## Step by step: choosing the pressure for a wanted mean nearest-neighbour distance in K2TeBrF6 (Fm-3m)

The task was to find the pressure that brought the mean nearest-neighbour distance of K2TeBrF6 (Fm-3m) to 2.405 Å, within 0.003 Å. Each run was a MACE-MPA-0 calculation done in MACE. We restricted ourselves to 0, 1, 2, 3 and 4 GPa, because no calculations could be carried out at any other setting.

We started at 3 GPa and got 2.357 Å. At this point the value was too low. We knew that pressure usually brings the atoms closer together, so we chose 1 GPa as the next setting, on the side that this pointed to. It gave 2.385 Å.

A straight line through the last two runs reached the target at about -0.4 GPa. The nearest setting available was 0 GPa, which gave 2.405 Å. That was close enough, and the search ended here.